Which strain along [11-20] under uniaxial stress gives In2S3 (R-3c) the uniaxial stress we want

So for In2S3 (R-3c), we're looking for the strain along [11-20] under uniaxial stress where the uniaxial stress comes out at -0.416 GPa, within 0.080 GPa. The runs are HSE06, done in VASP 6.6.1. Runs are possible at -1, -0.5, +0.5 and +1 %. That's the full list.

We start at +0.5 %. That gives 0.411 GPa.

Our value is too high. Because more stretching needs more tensile stress, the next step is -1 %. It gives -0.833 GPa.

Put a straight line through those two points. The target sits at roughly -0.50 %. We run -0.5 %, the nearest setting, and get -0.417 GPa.

That is within the tolerance. We stop here.